Reaching a set mean nearest-neighbour distance in GeSn3O8 (C2/m) by adjusting the biaxial strain in the (001) plane

Which biaxial strain in the (001) plane brings the mean nearest-neighbour distance of GeSn3O8 (C2/m) to 1.967 Å, give or take 0.002 Å? The answer comes from rigid-ion Morse calculations in LAMMPS. At present, the runs are limited to -3, -1.5, 0, +1.5 and +3 %.

The first run, at 0 %, gives 1.957 Å. So far the result is too low, and stretching a crystal usually moves its atoms apart. This points to +1.5 % as the next setting. It gives 1.966 Å. Since this lies within the tolerance of the target, no further runs are needed.